The question is which of 13 crystals that contain sulfur has a volume per atom of 22.18 Å³, within 0.50 Å³. The volume per atom is calculated with PBE+U in VASP 6.6.1, for one candidate at a time. The table lists each candidate with its mean atomic mass, which is already known.

| candidate | mean atomic mass (u) |
|---|---|
| LaVSO6 (C2/c) | 35.3 |
| LiGd3GeS7 (P6_3) | 64.6 |
| EuY2S4 (I-42d) | 65.4 |
| GdCuS2 (P2_1/c) | 71.2 |
| Co2SO5 (C2) | 28.7 |
| GdS (rock salt) | 94.7 |
| Eu2GeS4 (P2_1) | 72.1 |
| MgPb2SeS2 (P3m1) | 97.0 |
| EuEr2S4 (Pnma) | 87.8 |
| Eu4SiGeS8 (Pmc2_1) | 68.9 |
| CsCrS2O8 (P321) | 31.4 |
| CsGdMgS3 (Cmcm) | 68.4 |
| EuHfSe2S (Pnma) | 104.1 |

Earlier work on crystals that contain sulfur gives a rule. A higher mean atomic mass mostly means a larger volume per atom. The search follows this rule. The search begins with LaVSO6, which gives 12.20 Å³. This falls short of the target. The next crystal, EuEr2S4, has a higher mean atomic mass of 87.8 u. Its result is 24.07 Å³. A straight line through the last two results puts the target at a mean atomic mass of about 79.4 u. Of the candidates left, Eu2GeS4 comes nearest, at 72.1 u. It gives 25.71 Å³. This is further from the target than before, although the rule of thumb said otherwise. The case of Eu2GeS4 shows that the mean atomic mass is not all that counts. The search goes on. As the result exceeds the target, the next candidate should have a lower mean atomic mass. LiGd3GeS7, with 64.6 u, yields 21.00 Å³. A linear estimate from the last two results places the target near a mean atomic mass of 66.5 u. The closest remaining candidate is EuY2S4 (65.4 u). It gives 21.85 Å³. So this crystal meets the target of 22.18 Å³. The search stops.